**Biaxial strain in the (110) plane and the minimum direct gap of CsKAgBiBr6 (F-43m)**

For CsKAgBiBr6 (F-43m), which biaxial strain in the (110) plane gives a minimum direct gap of 2.219 eV within 0.004 eV? Calculations with PBEsol in Quantum ESPRESSO decide. Only the settings 0, +0.75, +1.5 and +2.25 % are available for calculation.

First result, at 0 %, is 2.229 eV.

Since the first run already sat at an end of the range and came out too high, every remaining candidate lies on one side of it. Next: +1.5 %. Result: 2.174 eV.

Since the target falls between the results at 0 % and +1.5 %, the next run is at +0.75 %, which lies between them. Result: 2.220 eV.

That meets the target of 2.219 eV within the tolerance, so no further run is needed.